# Locating a prescribed electron affinity among films with (110) faces that contain oxygen

The aim of this search is to find which of 9 films with (110) faces that contain oxygen has an electron affinity of 5.293 eV, within 0.030 eV. The electron affinity is calculated for one candidate at a time with PBEsol in SIESTA 5.4.2. Earlier calculations give the following values of the band gap for the candidates.

```
candidate      crystal structure                     film  band gap (eV)
ZnO(110)             zinc blende                    6.5 Å            1.6
ZrSiO4(110)                    –    9 Å, O at the surface            4.2
GaAgO2(110)                I-42d                    7.2 Å            0.7
Mg3ZnO4(110)                   –  12 Å, Zn at the surface            1.3
CaSO4(110)                 F-43m                    6.0 Å            5.4
SiO2(110)                      –   12 Å, O at the surface            3.9
TiO2(110)                   C2/m                    3.6 Å            3.2
ZrSiSeO3(110)                  –   9 Å, Se at the surface            1.2
Si4SO7(110)                    –   12 Å, S at the surface            3.1
```

Earlier results for films with (110) faces that contain oxygen show that those with a larger band gap mostly have a smaller electron affinity, and this guides the choice of candidates.

The first candidate is ZrSiO4(110), whose electron affinity comes out as 3.615 eV. As the value is too low, the search moved to a smaller band gap, taking ZrSiSeO3(110) (1.2 eV). The outcome was 4.221 eV. The result lies below the target. Accordingly, GaAgO2(110) was selected, whose band gap of 0.7 eV is smaller. Its calculation yielded 5.301 eV. This crystal meets the requirement, and the search is accordingly closed.